# Tuning the band gap of Si (diamond) by changing the thickness of a hydrogen-capped film with (111) faces

In this example, the question is at which thickness of a hydrogen-capped film with (111) faces the band gap of Si (diamond) reaches 0.82 eV, within 0.01 eV. To answer it, we run calculations with WC in SIESTA. In this tutorial, the only settings we can run are 9.4, 12.6, 15.7 and 18.8 Å.

Starting at 9.4 Å, the result is 1.05 eV. With the first run at the end of the range and its value too high, the settings on one side are all that is left. The run with 15.7 Å gives 0.82 eV. This result is close enough to the target of 0.82 eV, and the search stops here after two runs.